## On the strain along [1-100] under uniaxial stress required for a prescribed uniaxial stress of AlGaInSb3 (P3m1)

The target is a uniaxial stress of -0.56 GPa for AlGaInSb3 (P3m1), within 0.10 GPa. The corresponding strain along [1-100] under uniaxial stress is located by a sequence of PBEsol calculations in GPAW. Within the present scheme, calculations are possible exclusively at -2, -1, +1 and +2 %.

A first calculation at +2 % gives 1.29 GPa. The current value is too high. It is known that more stretching needs more tensile stress. The search therefore moves to +1 %, which yields 0.60 GPa.

Linear estimation from the last two results places the target near -0.7 %. The closest setting available is -1 %, where the value is -0.59 GPa. Since this is within the tolerance, the search terminates here, having required three runs.